**Tuning the minimum direct gap of ScAlO3 (R3c) by strain along [11-20] under uniaxial stress**

Goal: a minimum direct gap of 4.658 eV (within 0.006 eV) for ScAlO3 (R3c), reached by changing the strain along [11-20] under uniaxial stress. Calculations were done with PBE in Quantum ESPRESSO. Runs were only possible at 0, +1.2, +2.4 and +3.6 %.

The first run, at 0 %, gave 4.779 eV. After the first run at the end of the range gave too high a value, the only settings left were on one side of it. We ran +2.4 % next. The result was 4.701 eV. Following a straight line through the last two points, the target should be reached near +3.7 %. We used +3.6 %, the nearest available setting, and obtained 4.657 eV. The value was within the tolerance, so we stopped after three runs.

Below, the runs described so far are listed in the order they were carried out.

```
strain (%)  minimum direct gap (eV)
0                             4.779
2.4                           4.701
3.6                           4.657
```